Tuning the minimum direct gap of SiC (P-6m2) by strain along [11-20] under uniaxial stress

To establish the strain along [11-20] under uniaxial stress at which the minimum direct gap of SiC (P-6m2) equaled 1.904 eV to within 0.004 eV, a series of rev-vdW-DF2 calculations was run in VASP. Only the settings -3, -2, -1 and 0 % were available for the calculations.

The starting point was −2 %, with a result of 1.886 eV. The result fell short of the target. Since one run could not indicate the direction, a further run followed at −3 %, which gave 1.905 eV. With this value within the tolerance, the search ended. Exactly 1.904 eV would be reached at about −2.95 %, as estimated by interpolation between the runs.